## Searching crystals that contain germanium for a target band gap

This search goes through 11 crystals that contain germanium looking for a band gap of 1.457 eV, within 0.100 eV. We run PBEsol+D3(BJ) in VASP on one candidate at a time. Here is the mean nearest-neighbour distance of every candidate, as found in earlier calculations.

| candidate | structure | mean nearest-neighbour distance (Å) |
|---|---|---|
| GePb3C2 | P3m1 | 2.3641 |
| Ge7Pb | Pmm2 | 2.4773 |
| GeSnO4 | Cmmm | 1.9310 |
| SiGe2Sn3 | P3m1 | 2.6048 |
| SiGeSn2O8 | Immm | 1.8598 |
| SiGeO4 | I4_1md | 1.7883 |
| Ge7Sn | Pmm2 | 2.4674 |
| SiGe2C3 | P3m1 | 1.9216 |
| GeO2 | P3_121 | 1.7495 |
| Ge2N2O | Imm2 | 1.8122 |
| ZnGeN2 | P-6m2 | 1.8578 |

Previous calculations on crystals that contain germanium show a pattern: where the mean nearest-neighbour distance is larger, the band gap is mostly smaller. This steers our choice.

Starting with GeSnO4, we get a band gap of 0.970 eV. That is too low, so we moved to a crystal with a smaller mean nearest-neighbour distance: Ge2N2O, at 1.8122 Å. It gives 2.537 eV. From the last two points, a straight line suggests a mean nearest-neighbour distance of about 1.8941 Å. We picked SiGe2C3, the closest remaining candidate at 1.9216 Å, and got 1.322 eV. The straight line through the last two results reaches the target at a mean nearest-neighbour distance of about 1.9094 Å, so SiGeSn2O8, with 1.8598 Å, is next. It comes out at 1.492 eV. That matches the target of 1.457 eV, so this crystal is our answer and the search is done.